Which of 9 crystals that contain bismuth reaches a density of 7.08 g/cm³, within 0.30 g/cm³? Each candidate is calculated in turn with PET-OMAD-S in UPET 0.3.1.

The candidates and their known mean atomic mass are these:

| candidate | mean atomic mass (u) |
|---|---|
| WBiAs (Pmn2_1) | 155.9 |
| PdPtSnBi (P-6m2) | 157.3 |
| Ba2YBiO6 (Fm-3m) | 66.9 |
| BaBiO3 (C2/m) | 78.9 |
| TaNbBi2 (Imm2) | 173.0 |
| Mg12BiAs6P (R-3m) | 49.1 |
| LiPd2Bi (Heusler) | 107.2 |
| BaSrHgBi2 (P3m1) | 168.7 |
| Na2BiSbSeS3 (Imm2) | 69.0 |

For crystals that contain bismuth, earlier results show that a higher mean atomic mass mostly goes with a higher density, and this guides the choice.

The first candidate is TaNbBi2, with a density of 12.82 g/cm³.

Too high. Moving to a lower mean atomic mass, the next candidate is BaBiO3 (78.9 u), which gives 7.98 g/cm³.

Drawn through the last two results, a straight line meets the target at a mean atomic mass of about 61.4 u. Nearest among those left is Ba2YBiO6, at 66.9 u. It yields 7.06 g/cm³.

The crystal sought is thus found, its value meeting the target of 7.08 g/cm³ within the tolerance.